## A crystal with a set density among crystals of space group Pm

Target: a density of 6.1 g/cm³, within 0.2 g/cm³. Candidates: 10 crystals of space group Pm. Method: PBEsol in VASP 6.6.1, one candidate per run. Each candidate's mean atomic mass is known in advance and listed below.

| candidate | mean atomic mass (u) |
|---|---|
| Mg2In2HgSi | 84.5 |
| FeNiBP | 39.1 |
| Al2AsN | 35.7 |
| AlGaIn2N4 | 47.8 |
| Pd4SiGe3 | 84.0 |
| AlIn3O6 | 46.7 |
| AlGa2BP3N | 35.5 |
| Hg2Pb2TeSe3 | 147.5 |
| FeNi2Pt | 92.1 |
| YInO3 | 50.3 |

For crystals of space group Pm, earlier results show mean atomic mass and density mostly rising together. A higher mean atomic mass therefore points to a higher density.

The first run, on Hg2Pb2TeSe3, yields 7.9 g/cm³. The value exceeds the target, which points to a lower mean atomic mass. Mg2In2HgSi, with 84.5 u, gives 6.4 g/cm³. A linear estimate gives a mean atomic mass of about 71.9 u for the target. Among those left, Pd4SiGe3 with 84.0 u is closest, and its value is 9.0 g/cm³. Contrary to the rule, the result for Pd4SiGe3 is further from the target. Other factors besides the mean atomic mass play a part, and the search proceeds. A lower mean atomic mass should lower the result, so AlGaIn2N4 (47.8 u) follows and gives 6.0 g/cm³. This crystal fits the target, and no further candidates are needed.